**A search through crystals that contain oxygen for a wanted band gap**

In this section I try to find which of 8 crystals that contain oxygen has a band gap of 5.41 eV to within 0.03 eV, calculating the band gap of one candidate after another with BLYP+D3 in SIESTA 5.4.2. The crystal structures used here had already been relaxed with r2SCAN before these calculations were carried out.

For each candidate, the mean atomic mass is already known, as shown in the table below.

| candidate | structure | mean atomic mass (u) |
|---|---|---|
| Mg2ZnO3 | P6_3/mmc | 27.00 |
| CaCu2O4 | I4_1/a | 33.02 |
| AlInO3 | R3c | 37.96 |
| LuAl2InO6 | R3 | 43.97 |
| CaZnO2 | R-3m | 34.36 |
| Mg2ZnO3 | P-3m1 | 27.00 |
| LuAlO3 | R3c | 49.99 |
| Mg2ZnO3 | P-6m2 | 27.00 |

For crystals that contain oxygen, earlier results indicate that a higher mean atomic mass usually goes together with a larger band gap. This helped in deciding which candidate to try.

Starting with CaCu2O4, the band gap comes out as 0.65 eV. Because the last result is too low, LuAlO3 was taken next, as its mean atomic mass of 49.99 u is higher, and the calculation gives 5.41 eV. This value is sufficiently close to the target, so this crystal is the one the search was aiming for.